**Finding the strain along [0001] under uniaxial stress that gives InP (wurtzite) the wanted band gap**

At which strain along [0001] under uniaxial stress does the band gap of InP (wurtzite) come to 0.65 eV, within 0.02 eV? Calculations with PBEsol in GPAW answer this. Only the settings 0, +1.2, +2.4 and +3.6 % can be used for the calculations.

At +3.6 %, the first calculation gives 0.36 eV. The starting setting sat at the edge of what is available, and the value it produced is too low. That leaves only settings on one side. Running +1.2 % next gives 0.57 eV. The straight line through the last two points crosses the target at about +0.3 %. Running at 0 %, the closest available setting, gives 0.66 eV. The value falls within the tolerance of the target, which completes the search in three runs.